Which of the 10 crystals that contain sulfur has a minimum direct gap of 1.5 eV, within 0.1 eV, is found by calculating candidates in turn with DD-PBE0 in VASP 6.6.1. The crystal structures had been relaxed with r2SCAN beforehand.

The mean atomic mass is already known for each candidate and is listed below.

| candidate | structure | mean atomic mass (u) |
|---|---|---|
| Li4SiGeS6 | P1 | 26.7 |
| Zn2HgS3 | R3m | 71.3 |
| Cu4SiGeS6 | P1 | 45.6 |
| ZnS | zinc blende | 48.7 |
| Zn2BeS3 | R3m | 39.3 |
| CdS | zinc blende | 72.2 |
| Al4SeC2S | I-4 | 30.4 |
| Ag4SiGeS6 | P1 | 60.4 |
| Mg2GeSnS6 | R3 | 43.2 |
| MgZn2S3 | R3m | 41.9 |

Among crystals that contain sulfur, a higher mean atomic mass has mostly gone with a smaller minimum direct gap in earlier results. The search uses this as a guide.

The search begins with Li4SiGeS6, which gives 4.4 eV. Since the value exceeds the target, we move to a higher mean atomic mass and take Ag4SiGeS6, whose mean atomic mass is 60.4 u. The result is 1.7 eV. Too high, so a higher mean atomic mass is chosen: Zn2HgS3, at 71.3 u. Result: 1.6 eV. The result is within the tolerance, so this is the crystal that was looked for.